Selecting a crystal with a set electron affinity from films with (11-20) faces that contain antimony

Among 14 films with (11-20) faces that contain antimony, the workflow seeks one with an electron affinity within 0.050 eV of 2.535 eV, calculating the electron affinity with PBEsol in VASP for one candidate at a time. Earlier calculations give the mean nearest-neighbour distance of each candidate:

```
candidate           crystal structure                     film  mean nearest-neighbour distance (Å)
SrHfBiSb(11-20)                   R3m                    4.3 Å                                2.933
Sb3As2(11-20)                       –  11 Å, As at the surface                                2.615
Na6BiSb(11-20)                  P-6m2                    5.4 Å                                3.068
GaBSb2(11-20)                    P3m1                    7.9 Å                                2.346
AlBSbN(11-20)                     R3m                    6.8 Å                                1.774
AgSbTe2(11-20)                   R-3m                    4.3 Å                                2.700
AlGa2Sb2P(11-20)                 P3m1                    8.4 Å                                2.497
B3SbAs2(11-20)                   P3m1                    7.0 Å                                2.064
Al3Ga2SbAs4(11-20)                R3m                    6.1 Å                                2.470
In5SbAs3P(11-20)                  R3m                    4.3 Å                                2.584
SrCd2SbP(11-20)                  P3m1                    9.0 Å                                2.743
In3Sb2As(11-20)                  P3m1                    4.5 Å                                2.693
InSb(11-20)                  wurtzite                    4.6 Å                                2.776
GaAlSb2(11-20)                    R3m                   10.9 Å                                2.644
```

Among films with (11-20) faces that contain antimony, earlier results show that a larger mean nearest-neighbour distance mostly goes with a smaller electron affinity. This guides the choice of candidates. AlGa2Sb2P(11-20) comes first and gives 4.147 eV. Next, with a larger mean nearest-neighbour distance: Na6BiSb(11-20) (3.068 Å), giving 2.567 eV. This crystal is the match, found after two runs.